**Which of the crystals of space group P3m1 has the wanted bulk modulus**

The bulk modulus is to be 230.11 GPa, within 9.00 GPa, for one of 12 crystals of space group P3m1. Candidates are calculated singly with PET-OMAD-S, using UPET 0.3.1. The candidates and their mean nearest-neighbour distances, as found in earlier calculations, are given in the table.

| candidate | mean nearest-neighbour distance (Å) |
|---|---|
| Zn2CdHgS4 | 2.3926 |
| In6Sb2AsP3 | 2.6075 |
| ZrWC | 2.1804 |
| Al2Ga4P3N3 | 2.0631 |
| Ga2InAs2P | 2.4403 |
| HfTa2CN2 | 2.1994 |
| Ta2W3C2N3 | 2.1839 |
| Al3Ga3Sb5P | 2.5785 |
| Zr2HfCN2 | 2.2693 |
| ZrGeC2 | 2.0322 |
| Ga3Sb2As | 2.5477 |
| ZrHf2CN2 | 2.2444 |

Earlier results for crystals of space group P3m1 show that those with a larger mean nearest-neighbour distance mostly have a lower bulk modulus. This guides the choice.

Starting with Ga3Sb2As, the calculated bulk modulus is 52.08 GPa. Too low, so HfTa2CN2 is tried next, with its smaller mean nearest-neighbour distance of 2.1994 Å. Result: 275.81 GPa. The linear estimate for the mean nearest-neighbour distance is about 2.2705 Å. The nearest candidate left is Zr2HfCN2 (2.2693 Å), giving 233.54 GPa. The result agrees with the target of 230.11 GPa within the tolerance, so this is the crystal sought.